The task is to pick out, among 9 point defects in crystals that contain cobalt, one with a defect formation energy of 0.8 eV, within 0.1 eV. Each candidate is calculated in turn with PET-OMat-S in UPET.

What earlier calculations tell us about the maximum shift of a host atom of the candidates is summarised in this table.

```
candidate	crystal structure	defect	max. shift of a host atom (Å)
Al3CoNi2	Cmmm	Al vacancy (next to 2 Co and 6 Ni), cell of 23 atoms	0.033
FeCo2Pt	Pmmm	Co-on-Pt antisite, cell of 32 atoms	0.054
VCoNiSi3	R3m	V vacancy, cell of 23 atoms	0.136
AlCoAg	I4mm	Ag vacancy, cell of 26 atoms	0.169
HfCo2Si2	I4/mmm	H interstitial, cell of 26 atoms	0.083
MnCoNi6	P4/mmm	Ni-on-Mn antisite, cell of 32 atoms	0.020
Co2NiSi6	P-3m1	Co-on-Ni antisite, cell of 36 atoms	0.029
FeCo8Ni3	P-31m	Ni-on-Co antisite (next to 8 Co, 1 Fe and 3 Ni), cell of 36 atoms	0.009
TaCo6W	P4/mmm	Co vacancy (next to 8 Co and 4 Ta), −3.6% biaxial strain in the (001) plane, cell of 31 atoms	0.104
```

In earlier calculations on point defects in crystals that contain cobalt, a larger maximum shift of a host atom has mostly been accompanied by a higher defect formation energy, which gives the search a sensible direction. To start with, the Co-on-Pt antisite in FeCo2Pt is calculated and gives 0.4 eV. Being too low, the result points towards a larger maximum shift of a host atom, so the Co vacancy in TaCo6W is tried next. Its maximum shift of a host atom is 0.104 Å, and it yields 1.2 eV. A straight line through the last two results puts the target at a maximum shift of a host atom of about 0.079 Å. Of the crystals left, the H interstitial in HfCo2Si2 comes closest with 0.083 Å, and it gives 0.6 eV. The search closes here with nothing found. The results so far, read together with the rule that guided each choice, place the wanted maximum shift of a host atom between 0.083 Å and 0.104 Å. No candidate left to try lies in that range, and the closest any result came was the H interstitial in HfCo2Si2's 0.6 eV.